This section searches for the pressure that brings the lattice parameter a of LiC (Immm) to 3.61 Å, within 0.01 Å. All runs use r2SCAN in VASP 6.6.1. The calculations are possible at 0, 2, 4 and 8 GPa and at no other setting.

We start at 8 GPa and obtain 3.39 Å. So far the result is too low. We know that pressure usually shortens the lattice parameters. This points to 4 GPa, which yields 3.48 Å.

The last two runs suggest, by a straight line, that the target lies at about -1.8 GPa. We therefore run at 0 GPa, the closest available choice, and get 3.61 Å. Since the value is within the tolerance, the search ends.